Reaching a target volume per atom in TiMoTe4 (P-6m2) by adjusting the biaxial strain in the (0001) plane

The question is at which biaxial strain in the (0001) plane the volume per atom of TiMoTe4 (P-6m2) reaches 28.504 Å³, within 0.060 Å³. Calculations with rVV10 in VASP are used to answer it. The accessible settings are limited to -1.2, 0, +1.2 and +2.4 %.

Starting at 0 %, the calculation returns 27.572 Å³. Because stretching a crystal usually gives it more volume, the search can respond to a value that is too low in a definite way. It continues with +1.2 %. That run gives 28.007 Å³. The last two runs define a straight line that meets the target at roughly +2.6 %. The setting +2.4 % lies closest to this. It gives 28.464 Å³. This lies within the tolerance of the target, and the search ends.